This section seeks the strain along [100] under uniaxial stress for which CdCu2SnSe4 (I-42m) attains a volume per atom of 24.49 Å³, allowing a deviation of 0.01 Å³. The volume per atom is calculated with r2SCAN using VASP 6.6.1. Runs were possible at -3, -2, -1 and 0 % only, and the discussion below is confined to these settings.

As a starting point, the calculation at 0 % gives 24.59 Å³. At −1 %, the calculation gives 24.54 Å³. This setting was selected because the preceding value was too high and because stretching a crystal usually gives it more volume. Linear estimation from the two latest runs suggests a setting of about −2.0 %. The nearest available choice, −2 %, is calculated next and yields 24.49 Å³. This lies within the tolerance, and the search therefore ends after three runs.